## Crystals that contain hafnium: screening by mean nearest-neighbour distance

14 crystals that contain hafnium. Looking for a mean nearest-neighbour distance of 1.915 Å (within 0.040 Å). One calculation per candidate, PET-OMat-S in UPET.

Candidates and their mean atomic mass, known in advance:

<table>
<tr><th>candidate</th><th>mean atomic mass (u)</th></tr>
<tr><td>HfSi4GeC6 (P3m1)</td><td>36</td></tr>
<tr><td>ZrHfTi2N4 (P2/m)</td><td>53</td></tr>
<tr><td>YHfNbAl (Pmm2)</td><td>97</td></tr>
<tr><td>HfPtSi (half-Heusler)</td><td>134</td></tr>
<tr><td>HfSi3O8 (C2/m)</td><td>33</td></tr>
<tr><td>HfSi5Ge2C4 (Pmm2)</td><td>43</td></tr>
<tr><td>Hf2Ti2NbN5 (I4mm)</td><td>62</td></tr>
<tr><td>ZrHfTiN3 (I4mm)</td><td>60</td></tr>
<tr><td>ZrHfV4N6 (C2/m)</td><td>46</td></tr>
<tr><td>HfMoN2O2 (C2/m)</td><td>56</td></tr>
<tr><td>HfNbCN (I4_1md)</td><td>74</td></tr>
<tr><td>HfTi2CrN4 (P2/m)</td><td>48</td></tr>
<tr><td>Hf2Si (I4/mcm)</td><td>128</td></tr>
<tr><td>HfIn (Pnma)</td><td>147</td></tr>
</table>

Earlier results on crystals that contain hafnium: mean atomic mass and mean nearest-neighbour distance mostly rise together. A higher mean atomic mass usually means a larger mean nearest-neighbour distance. This guides which candidate to try.

1. Run 1 is ZrHfV4N6. Its mean nearest-neighbour distance comes out at 2.067 Å.
2. Over target, so lower mean atomic mass next. Candidate HfSi3O8, mean atomic mass 33 u. Result: 1.822 Å.
3. Linear estimate for mean atomic mass: 38 u. HfSi4GeC6 is closest among those left, with 36 u. Value 1.926 Å.

This is the one. We stop here.